## Tuning the band gap of AlInP2 (R3m) by strain along [11-20] under uniaxial stress

At which strain along [11-20] under uniaxial stress does the band gap of AlInP2 (R3m) reach 1.11 eV, within 0.01 eV? I answer this question with calculations using LDA in GPAW. I did not relax the structures with the method used for the properties but beforehand, with PBE. Calculations are available only at the following settings: 0, +0.75, +1.5 and +2.25 %.

The first run, at 0 %, gives 1.23 eV. I began at one end of the range of settings, and the result there was too high. All remaining candidates lie on the opposite side, so the second run uses +1.5 %. It gives 1.15 eV. The straight line through the previous two results meets the target near +2.25 %. I chose +2.25 % as the closest setting and obtained 1.11 eV. This lies within the tolerance of the target, so I end the search here, after three runs.